The thickness of a hydrogen-capped film with (110) faces at which the electron affinity of SnC (zinc blende) reaches 2.845 eV, within 0.040 eV, was determined by calculations with PBE in VASP 6.6.1. Only 3.6, 5.4, 7.2 and 9 Å are available as settings for these runs.

A first run was made at 3.6 Å and gave 2.143 eV. Since the first run already used an extreme setting and its value came out too low, the search could only continue in one direction. The next run was made at 7.2 Å, which gave 2.578 eV. The step brought the value closer, but not close enough, so 9 Å was tried next, further in the same direction. It gave 2.843 eV. This agrees with the target of 2.845 eV within the tolerance. In total, three runs were made.